## Adjusting the biaxial strain in the (0001) plane to reach a target phonon-limited electron mobility at 300 K in the strained plane in Al2InN3 (P3m1)

Using PBEsol in Quantum ESPRESSO, I searched for the biaxial strain in the (0001) plane at which the phonon-limited electron mobility at 300 K in the strained plane of Al2InN3 (P3m1) equals 723 cm²/(V s), within a tolerance of 30 cm²/(V s). For the mobility, the bands were fitted to HSE06 in VASP, and the electron–phonon couplings come from a GGA in Quantum ESPRESSO. Runs are possible only at the following settings: -3, -1.5, 0, +1.5 and +3 %.

The first run, at +1.5 %, gave 884 cm²/(V s). Since the value was too high and the direction was not yet known, I made a second run at 0 %, obtaining 718 cm²/(V s). At 0 % the value of 718 cm²/(V s) meets the target of 723 cm²/(V s), and the search was complete after two runs.